### Screening crystals that contain phosphorus for a target bulk modulus

The target is a bulk modulus of 135.9 GPa, within 3.0 GPa, among 11 crystals that contain phosphorus. The bulk modulus is obtained for one candidate at a time from PET-OMat-S calculations in UPET 0.3.1.

The following table lists the mean nearest-neighbour distance of the candidates, taken from earlier calculations.

\begin{tabular}{lrr}
\hline
candidate & structure & mean nearest-neighbour distance (Å) \\
\hline
Li2AlPTe & P4/mmm & 2.542 \\
Al3InP2N2 & Pm & 2.085 \\
Al3PN2 & Imm2 & 1.986 \\
Al5InP6 & P3m1 & 2.399 \\
Al3Sb2P & Imm2 & 2.494 \\
Al2Ga2Sb2AsP & Pm & 2.496 \\
In5Sb4P & R3m & 2.782 \\
TmNiP & half-Heusler & 2.551 \\
Al2InAs2P & I-4m2 & 2.480 \\
Al3GaB2As4P2 & Cm & 2.215 \\
Ga2In2SbP3 & Amm2 & 2.498 \\
\hline
\end{tabular}

For crystals that contain phosphorus, earlier results indicate that the bulk modulus is mostly lower where the mean nearest-neighbour distance is larger. The choice of the next candidate follows this. The first candidate is Al5InP6, whose bulk modulus comes out as 76.7 GPa. The result lies below the target. Moving to a smaller mean nearest-neighbour distance, the next candidate is Al3PN2, at 1.986 Å, and it gives 137.1 GPa. The result matches the target of 135.9 GPa, so this is the crystal that was looked for.